**Selection of a crystal with a specified work function from films that contain sulfur**

The aim was to identify, among 12 films that contain sulfur, a crystal whose work function equals 2.6 eV to within 0.1 eV. Calculations at the PBE level were run with the unnamed code for one candidate at a time.

Values of mean nearest-neighbour distance from earlier calculations are collected below for all candidates.

```
candidate        crystal structure                    film  mean nearest-neighbour distance (Å)
NaY2ScS4(010)                 C2/m                   7.7 Å                               2.6344
Pd3Te4S2(10-10)                  –  11 Å, S at the surface                               2.5614
MgHgS2(110)                 P4/mmm                  10.9 Å                               2.6371
Ti3TeS2(10-10)                   –  8 Å, Te at the surface                               2.4604
CuAsS(010)                    Pnma                   3.8 Å                               2.2266
YbS(001)                 rock salt                  11.3 Å                               2.7505
Ti2SeS(100)                   Imm2                   8.4 Å                               2.4802
NbPS(001)                     Immm                  18.0 Å                               2.4688
Nb4PC2S(11-20)               P-6m2                   8.3 Å                               2.2452
Ni3S2(0001)                    R32                   7.1 Å                               2.2154
TaTeS(001)                   F-43m                  16.0 Å                               2.5668
Ag5Se3S2(110)                    –  10 Å, S at the surface                               2.4552
```

For films that contain sulfur, it was found earlier that the work function is mostly smaller where the mean nearest-neighbour distance is larger. This trend is used in selecting candidates.

The calculations began with CuAsS(010), whose work function came out as 5.0 eV.

Since the last result was too high, a candidate with a larger mean nearest-neighbour distance was taken. For NaY2ScS4(010) (2.6344 Å), 2.8 eV was obtained.

Drawing a straight line through the previous two results pointed to a mean nearest-neighbour distance of about 2.6715 Å. Among those left, MgHgS2(110) (2.6371 Å) was closest. Its result was 5.0 eV.

For MgHgS2(110), the deviation from the target increased, in contradiction to the rule of thumb. Factors other than the mean nearest-neighbour distance must contribute, and further candidates were considered. A result above the target was obtained, so YbS(001) was selected, having a larger mean nearest-neighbour distance of 2.7505 Å. The calculation gave 2.6 eV.

The target of 2.6 eV is thus met within the tolerance, and the search is concluded after four runs.